Calculations with HSE06, performed in VASP 6.6.1, are used to determine the strain along [001] under uniaxial stress at which BaCu2O2 (I4_1/amd) attains a mean nearest-neighbour distance of 2.0049 Å, within 0.0010 Å. Runs are restricted to the settings 0, +1, +2 and +3 %.

Starting at 0 %, the calculation gives 1.9978 Å. At this stage the result was too low. It is known that stretching a crystal usually moves its atoms apart. Accordingly, the search moved to +1 %, where the calculated value was 2.0053 Å. As this is within the tolerance of the target value, no further runs were made. The search required two runs. By interpolation between the calculated points, the setting for exactly 2.0049 Å is about +0.95 %.